Goal: a change in volume per atom of -2.77 %, within 0.10 %. Candidates: 8 point defects in crystals that contain nickel. Method: WC in SIESTA 5.4.2, one candidate per run. From earlier calculations, the distance to the site's neighbours of each candidate is known:

| candidate | crystal structure | defect | mean distance to neighbours (Å) |
|---|---|---|---|
| Co3Ni4Pt | P4/mmm | 25% Cu | 2.5780 |
| Co3Ni2Cu | P-3m1 | 16.7% Fe | 2.4777 |
| SrNi4O8 | R-3m | 25% Co | 1.8793 |
| TiNi2PdSi4 | Pm | 25% Al | 2.6638 |
| NiO | rock salt | 12.5% Au | 2.3368 |
| NiSb3 | Im-3 | 12.5% Fe | 2.5292 |
| NiSnF6 | R-3 | Pt-doped, cell of 32 atoms | 1.9703 |
| FeNi | Fmmm | 25% Cu | 2.4918 |

Earlier results for point defects in crystals that contain nickel show that a larger distance to the site's neighbours mostly goes with a larger change in volume per atom. This guides the choice.

The first candidate is TiNi2PdSi4 with 25% Al. Its change in volume per atom comes out at 1.36 %. Too high. We move to a smaller distance to the site's neighbours and pick Co3Ni2Cu with 16.7% Fe, whose distance to the site's neighbours is 2.4777 Å. This gives 0.61 %. Above the target. Next candidate: Pt-doped NiSnF6, with a smaller distance to the site's neighbours of 1.9703 Å. Result: -2.26 %. A straight line through the last two results puts the target at a distance to the site's neighbours of about 1.8801 Å. Of the remaining candidates, SrNi4O8 with 25% Co comes nearest (1.8793 Å). It gives -2.83 %. The result is within the tolerance of the target. We have found the crystal.